**Finding a crystal with a chosen volume per atom among crystals of space group P2**

The search looks among 11 crystals of space group P2 for one with a volume per atom of 20.43 Å³, to within 0.50 Å³. Candidates are calculated one after the other with PBE in VASP 6.6.1. Below, each candidate is listed with its mean atomic mass, which is known beforehand.

\begin{tabular}{lr}
\hline
candidate & mean atomic mass (u) \\
\hline
ZrSiGeS6 & 42.70 \\
VCrSi4 & 35.88 \\
ZrHfTi2S8 & 51.83 \\
AlCuMo2Se8 & 76.18 \\
Ge2Sb & 89.01 \\
AlCuMo2S8 & 44.91 \\
HfTi3O8 & 37.51 \\
AlGaIn2As2N2 & 63.03 \\
ZrSiSnO6 & 37.11 \\
AlCuMo2O8 & 34.20 \\
Li2ZnGe2O6 & 29.14 \\
\hline
\end{tabular}

In earlier results for crystals of space group P2, mean atomic mass and volume per atom have mostly risen together, a higher mean atomic mass going with a larger volume per atom. This helps decide which candidate to try. For the first candidate, VCrSi4, the result is 12.34 Å³. The result is below the target. The next candidate, AlGaIn2As2N2, has a higher mean atomic mass of 63.03 u and gives 19.16 Å³. The value falls short of the target. Next is AlCuMo2Se8, which has a higher mean atomic mass (76.18 u), and it gives 20.72 Å³. Since the value is within the tolerance, this crystal is the answer, and no further crystals need to be checked.